It was to be determined at which biaxial strain in the (0001) plane the density of BiTe (P-3m1) comes to 8.490 g/cm³ within 0.010 g/cm³. Calculations were performed with GPAW 26.7.0 at the PBE+D3(BJ) level. Runs are available at -3, -2, -1 and 0 % only.

The search was started at 0 %. The result was 8.351 g/cm³.

A value that is too low has been obtained up to this point. Since stretching a crystal usually lowers its density, the setting -2 % is selected next, and the result is 8.496 g/cm³.

The tolerance is met, and the search is concluded with two runs in total.